Our aim was to locate the strain along [100] under uniaxial stress at which CoPd3Pt4Si8 (Pm) has a volume per atom of 14.820 Å³, allowing a deviation of 0.006 Å³, and we did this through a series of PET-OMat-S calculations in UPET 0.3.1. The calculations could only be carried out at 0, +1.2, +2.4 and +3.6 %, so the answer has to be read from these settings.

At 0 %, the first calculation returned 14.774 Å³. The value obtained so far was too low, and since stretching a crystal usually gives it more volume, the search moved to +2.4 %, which gave 14.854 Å³. Drawing a straight line through the two most recent results puts the target near +1.4 %. We therefore chose +1.2 %, which is as close as the settings allow, and found 14.816 Å³. That is close enough to the target of 14.820 Å³, and no further runs were needed.

The runs discussed in this report are summarised below, arranged in the order in which they were performed.

| strain (%) | volume per atom (Å³) |
|---|---|
| 0 | 14.774 |
| 2.4 | 14.854 |
| 1.2 | 14.816 |